The task is to find, among 12 crystals of space group R3 that contain oxygen, one whose band gap is 1.23 eV to within 0.10 eV. Each candidate is calculated in turn with LDA in SIESTA 5.4.2.

Before the search, we gather the mean nearest-neighbour distance of each candidate from earlier calculations into a table.

| candidate | mean nearest-neighbour distance (Å) |
|---|---|
| Na2TaNbO6 | 2.00 |
| KLi3Nb4O12 | 1.96 |
| SnSb2O6 | 2.05 |
| Mg2ZrHfO6 | 2.02 |
| YIn3O6 | 2.13 |
| In3BiO6 | 2.15 |
| Zn2SiSnO6 | 1.86 |
| KLiNb2O6 | 1.99 |
| ZnGeSn2O6 | 2.07 |
| Ga3In3WO12 | 1.94 |
| ScAl2GaO6 | 1.88 |
| AlGa2InO6 | 1.93 |

Since earlier results for crystals of space group R3 that contain oxygen show the band gap mostly falling as the mean nearest-neighbour distance rises, we choose candidates with this in mind. We start with Na2TaNbO6. The calculation gives 2.58 eV. Too high. We therefore choose ZnGeSn2O6, whose mean nearest-neighbour distance is larger (2.07 Å), and find 0.82 eV. Drawing a straight line through the last two points, we expect the target near a mean nearest-neighbour distance of 2.05 Å. The closest remaining candidate is SnSb2O6, at 2.05 Å, which yields 1.21 eV. This crystal meets the requirement, and we stop here after three runs.